### Which of the crystals of space group R-3m has the wanted bulk modulus

We are looking for a crystal among 11 crystals of space group R-3m whose bulk modulus is 192 GPa, give or take 7 GPa. Each candidate is calculated separately with PET-MAD-S 1.6 in UPET 0.3.1. Earlier calculations give the mean nearest-neighbour distance for each of the candidates, as listed below.

```
candidate  mean nearest-neighbour distance (Å)
ScVC2                                   2.1514
CsRbBr2                                 3.5260
In2TeSe                                 2.9960
RbLuF4                                  2.2840
PdPt4                                   2.7749
Hf2Nb2CN3                               2.2313
YHf2                                    3.1515
Li7Au2N3                                2.0385
Ba5Al9                                  3.0181
Zr2Hf2PC3                               2.3466
NbMo3                                   2.7616
```

Among crystals of space group R-3m, a larger mean nearest-neighbour distance mostly goes with a lower bulk modulus, according to earlier results. That helps us decide which candidate to try. We start with NbMo3, which gives 170 GPa. That is too low, so we move to a crystal with a smaller mean nearest-neighbour distance: Zr2Hf2PC3, at 2.3466 Å. It gives 190 GPa. With this result, the crystal we were after has been found.